Finding the biaxial strain in the (010) plane at which TiSi (Cmmm) reaches the wanted in-plane stress

We look for the biaxial strain in the (010) plane at which TiSi (Cmmm) has an in-plane stress of -1.632 GPa, within 0.300 GPa. All runs use r2SCAN in VASP. The available settings are limited to -1.6, -0.8, +0.8 and +1.6 %.

The first run, at -1.6 %, gives -3.374 GPa. So far the result is too low, and more stretching needs more tensile stress. The search therefore moves to -0.8 %, giving -1.819 GPa. This is close enough to the target, and the search ends after two runs.